## Finding the biaxial strain in the (10-10) plane that gives Al2AsP (P3m1) a target minimum optical phonon frequency

The question addressed here is what biaxial strain in the (10-10) plane gives Al2AsP (P3m1) a minimum optical phonon frequency of 92.92 cm⁻¹, to within 0.40 cm⁻¹. Each step is a calculation with SevenNet-0, carried out in SevenNet. The available settings are limited to -1.5, 0, +1.5 and +3 %.

The search begins at 0 %, which yields 100.02 cm⁻¹. This is too high, and a single run does not show which direction to take, so a second run is made at +3 %. It gives 101.65 cm⁻¹.

The result moved further from the target. A run on the opposite side, at -1.5 %, gives 93.16 cm⁻¹. The value is accepted, being within the tolerance, and the search ends.

Each run mentioned above appears in the table that follows, listed in the order in which it was carried out.

| strain (%) | min. optical phonon at Γ (cm⁻¹) |
|---|---|
| 0 | 100.02 |
| 3 | 101.65 |
| -1.5 | 93.16 |